We look for the biaxial strain in its plane that gives NbWS4 (single layer) a film height of 3.11 Å, within 0.01 Å, using PBEsol calculations in VASP 6.6.1. You may choose from 0, +1, +2 and +4 %, and no other settings are possible.

Starting at 0 %, the result is 3.13 Å. Since the starting setting was an extreme one and its result came out too high, the search can only move in one direction. Trying +2 % gives 3.08 Å. The last two runs, joined by a straight line, point to about +0.8 %. At +1 %, the nearest setting available, the result is 3.11 Å. This result lies within the tolerance, and the search ends here.